## Screening crystals that contain beryllium for a chosen elastic constant C44

Target: an elastic constant C44 of 71 GPa (tolerance 6 GPa) among 13 crystals that contain beryllium. I run PBE in GPAW on one candidate after another.

Earlier calculations give the following mean nearest-neighbour distance for the candidates:

```
candidate,structure,mean nearest-neighbour distance (Å)
BeS,wurtzite,2.114
LiBeP,P4/nmm,2.351
HfBe5,P6/mmm,2.241
BeSiAs2,I-42d,2.299
K4BeAsP,R3m,2.782
BeSe,wurtzite,2.243
ZnBeCdTe3,P3m1,2.593
MgZnBeTe3,P3m1,2.586
ZnBeS2,P3m1,2.179
NaBeAs,P6_3/mmc,2.531
ZnBe5,P6/mmm,2.203
ZnBeHgTe3,P3m1,2.596
ZrBe5,P6/mmm,2.253
```

For crystals that contain beryllium, earlier results suggest that the elastic constant C44 is mostly lower where the mean nearest-neighbour distance is larger. I pick candidates on that basis. I begin with LiBeP and get 42 GPa. Too low, so next a crystal with a smaller mean nearest-neighbour distance: HfBe5, at 2.241 Å. It gives 160 GPa. Drawing a straight line through the last two points, I expect the target near a mean nearest-neighbour distance of 2.324 Å. I take BeSiAs2 (2.299 Å) and get 69 GPa. It matches 71 GPa within the tolerance, so this is the crystal I wanted.